### Which of the crystals of space group R3m has the wanted minimum direct gap

We want a crystal with a minimum direct gap of 0.954 eV, to within 0.050 eV, from a list of 10 crystals of space group R3m. The calculations, with PBEsol+D3(BJ) in SIESTA, go one candidate at a time. Earlier calculations already provide the volume per atom of each candidate, as listed below.

```
candidate   volume per atom (Å³)
AlBSbP                    19.108
In5As2P3                  26.216
Ga2AsP                    21.206
InBSbP                    21.264
GaBSbP                    18.821
MgHgS2                    23.763
Mg3BeHg3S7                22.157
InTe                      33.426
GaS                       20.471
GaInSe2                   25.560
```

For crystals of space group R3m, earlier results suggest a useful rule: where the volume per atom is larger, the minimum direct gap is mostly smaller. This helps decide which candidate to try.

Starting with InTe, we find a minimum direct gap of 0.299 eV. The result is below the target. Turning to a crystal with a smaller volume per atom, we pick GaInSe2 (25.560 Å³) and get 0.314 eV. Too low, so we move to a smaller volume per atom. The choice is GaS, whose volume per atom is 20.471 Å³, and its result is 1.713 eV. Following a straight line through the latest pair of results gives a volume per atom of about 23.232 Å³. At 23.763 Å³, MgHgS2 is the closest candidate left, and it gives 0.933 eV. That result lies within the tolerance, which makes this crystal the one being sought. The search ends after four runs.